I want the minimum direct gap of KNbO3 (R3m) to come to 3.194 eV, within 0.020 eV, and I search for the biaxial strain in the (0001) plane that achieves this with PBEsol calculations in VASP 6.6.1. You can choose among -2, -1, 0, +1 and +2 %, since these are the settings at which runs can be done.

The first calculation is at 0 %. It gives 2.997 eV.

The value is below the target. With a single run I cannot tell the direction, so I try -2 % next and get 2.767 eV.

According to a linear estimate from the last two runs, about +1.7 % should hit the target. The nearest available choice is +2 %. It yields 3.200 eV.

That is within the tolerance, which ends the search.

I summarize the runs described so far in this table, keeping the order in which they were done.

| strain (%) | minimum direct gap (eV) |
|---|---|
| 0 | 2.997 |
| -2 | 2.767 |
| 2 | 3.200 |